The aim here is to find the share of Zn replaced by Mg at which the effective electron mass of Zn5HgSe2S4 (Cm) comes to 0.17 mₑ, within 0.01 mₑ. Each step is an r2SCAN calculation run in VASP. Since calculations could be done at 20, 60, 80 and 100 % only, the question must be answered among these values.

The first run, at 100 %, gives 0.26 mₑ.

Starting from the end of the range gave a value that was too high. That leaves settings on one side only. With 80 % the result is 0.24 mₑ.

A straight line through the last two runs reaches the target at about 10 %. The nearest available setting is 20 %, which gives 0.17 mₑ.

With 0.17 mₑ at 20 %, the target of 0.17 mₑ is met, after three runs.